## Setting the volume per atom of CoNiSiGe (Pmc2_1) by varying the strain along [100] under uniaxial stress

The task is to find the strain along [100] under uniaxial stress that brings the volume per atom of CoNiSiGe (Pmc2_1) to 12.778 Å³, within 0.006 Å³. Each run is a calculation with PBE in GPAW 26.7.0. The choice of setting is limited. A run can be made at -1.5, 0, +1.5 and +3 % only.

The first setting is +3 %. It gives 12.819 Å³. So far the result is too high. It is known that stretching a crystal usually gives it more volume. The search therefore moves to 0 %. The value there is 12.760 Å³. A straight line through the two latest results suggests about +0.9 %. Since +1.5 % is the nearest setting, we run there. It gives 12.788 Å³. No available setting meets the target. The results for 0 % and +1.5 % enclose 12.778 Å³, yet both fall outside the tolerance. Of these, +1.5 % comes nearest, with 12.788 Å³. Linear interpolation places the target at about +1.0 %.